The question addressed here is which of 12 crystals that contain phosphorus has a bulk modulus of 180.23 GPa, within 5.00 GPa. The bulk modulus is calculated with SevenNet-l3i5 in SevenNet 0.13.0 for one candidate at a time. The table below gives the formation energy of the candidates, taken from earlier calculations.

| candidate | formation energy (eV/atom) |
|---|---|
| Al8Sb3AsP4 (R3m) | -0.38 |
| Al3Ga3PN5 (P1) | -0.73 |
| Ga5SbAs3P (R3m) | -0.30 |
| ZrCuP (P-62m) | -0.85 |
| TaNb5As2P4 (Imm2) | -0.87 |
| Al3BAs2P2 (Pmm2) | -0.35 |
| TiInP2 (P4/mmm) | -0.42 |
| Nb4AsP3 (Pmm2) | -0.91 |
| SrZrNi4P4 (C2/m) | -0.84 |
| AlGa4SbP4 (Cm) | -0.37 |
| In2SbP (P-4m2) | -0.16 |
| In3As2P (I-4m2) | -0.23 |

The choice of candidates is guided by earlier results for crystals that contain phosphorus, in which the bulk modulus is mostly lower where the formation energy is higher.

The first crystal calculated is TiInP2, which gives 92.00 GPa.

With the value too low, the next choice is Nb4AsP3, which has a lower formation energy of -0.91 eV/atom and gives 180.19 GPa.

This crystal thus meets the target of 180.23 GPa, which concludes the search.